# Matching a target lattice parameter b in HgO (C2/c) through the pressure

Which pressure brings the lattice parameter b of HgO (C2/c) to 3.459 Å, give or take 0.007 Å? The calculations below, done with rVV10 in VASP, settle it. Keep in mind that calculations could only be done for 0, 1.5, 3, 4.5 and 6 GPa.

I began at 0 GPa and got 3.602 Å. The value so far is too high. Since pressure usually shortens the lattice parameters, the next setting to try is 3 GPa, which gave 3.519 Å.

From a linear estimate through the last two runs, the target should be near 5.2 GPa. The closest available setting, 4.5 GPa, gives 3.487 Å. A straight line through the last two runs reaches the target at about 5.8 GPa. The nearest available setting is 6 GPa, which gives 3.460 Å. That is within tolerance of the target, so the search stops here.